### Picking one crystal from crystals that contain lanthanum by its elastic constant C11

The question is which of 14 crystals that contain lanthanum reaches an elastic constant C11 of 125.56 GPa, within 10.00 GPa. Candidates are calculated one after another using PBE in VASP 6.6.1.

The candidates, with formation energy as known from earlier calculations:

```
candidate,formation energy (eV/atom)
LaYO3 (P3m1),-3.4704
La3AlGe (Pm-3m),-0.1044
LaAl3Ni (I4mm),-0.5618
NaLaHf2O6 (P4/mmm),-3.2712
La3InN (Pm-3m),-0.8893
NaLaO2 (I4_1/amd),-2.7067
LaSc3 (Fm-3m),0.1003
LaGa2BiO6 (R3),-2.0741
LaBi (rock salt),-1.0699
LaGaO3 (R-3c),-2.6774
NaLaTi2O6 (Fm-3m),-3.0232
NaLaSn2O6 (P4/mmm),-2.0738
LaSc3O6 (R3),-3.4898
La3Sn (Cu3Au type),-0.4873
```

Guide for the choice: in earlier results for crystals that contain lanthanum, formation energy and elastic constant C11 mostly move in opposite directions, a higher formation energy with a lower elastic constant C11.

First candidate: LaSc3O6, with an elastic constant C11 of 270.58 GPa. The value lies above the target. A higher formation energy is called for, and LaBi, at -1.0699 eV/atom, gives 116.27 GPa. This is the crystal sought, and the search ends.